A target density of states near the Fermi level among crystals that contain ruthenium

We want to find, among 9 crystals that contain ruthenium, a crystal whose density of states near the Fermi level is 0.64 states/eV per atom, allowing 0.03 states/eV per atom. The density of states near the Fermi level is calculated for one candidate after another with r2SCAN in GPAW 26.7.0.

For every candidate we already have the mean atomic mass, and the table gives it.

| candidate | mean atomic mass (u) |
|---|---|
| PtRu2W (Amm2) | 145.3 |
| TaNb4Ru5 (P2/m) | 105.8 |
| Ta2NbRu4W (P4mm) | 130.4 |
| TiTaCo3Ru3 (P-4m2) | 88.6 |
| Nb2Ru3MoSi3 (Amm2) | 74.4 |
| Ir2RuSi6 (P-3m1) | 72.7 |
| Nb2RuN3 (P-3m1) | 54.8 |
| AlRu2W (Heusler) | 103.2 |
| BaRu2As2 (I4/mmm) | 97.9 |

We are guided by earlier results for crystals that contain ruthenium, in which those with a higher mean atomic mass mostly show a higher density of states near the Fermi level.

First we calculate Ir2RuSi6 and obtain 0.44 states/eV per atom. The result falls short of the target. Next comes TiTaCo3Ru3, with a higher mean atomic mass of 88.6 u, and it gives 1.13 states/eV per atom. If we draw a straight line through the last two results, the target falls at a mean atomic mass of roughly 77.3 u. The closest candidate left is Nb2Ru3MoSi3, at 74.4 u, which yields 0.66 states/eV per atom. This crystal satisfies the requirement, and we can stop after three runs.